# Finding a wanted band gap among crystals that contain strontium

We search 12 crystals that contain strontium for one with a band gap of 5.088 eV to within 0.200 eV, running LAK calculations in VASP 6.6.1 one candidate at a time.

Earlier calculations give the formation energy of each candidate, listed below.

| candidate | structure | formation energy (eV/atom) |
|---|---|---|
| Sr2YFeO6 | Fm-3m | -2.75 |
| Sr3InO | Pm-3m | -1.46 |
| Sr3Si2Sb4 | C2/c | -0.64 |
| BaSrScNbO6 | R3 | -3.42 |
| Sr2MgSi2O7 | P-42_1m | -3.30 |
| Sr2ZrHfO6 | P4/mmm | -3.68 |
| LiSrH3 | cubic perovskite | -0.61 |
| SrHF | half-Heusler | -2.50 |
| CsSrF3 | R-3c | -3.76 |
| SrSn2PbO6 | P-6m2 | -1.82 |
| CsSrH3 | cubic perovskite | -0.51 |
| BaSrScBiO6 | R3 | -2.70 |

In earlier results for crystals that contain strontium, formation energy and band gap mostly move in opposite directions: a higher formation energy tends to mean a smaller band gap. The search begins with BaSrScBiO6, which gives 2.331 eV. That is too low, so the next candidate should have a lower formation energy: CsSrF3, with -3.76 eV/atom. It gives 7.043 eV. A straight line through the last two results puts the target at a formation energy of about -3.32 eV/atom. Of the crystals left, Sr2MgSi2O7 comes nearest, at -3.30 eV/atom, and gives 5.225 eV. This crystal is the one we were looking for, and the search stops here.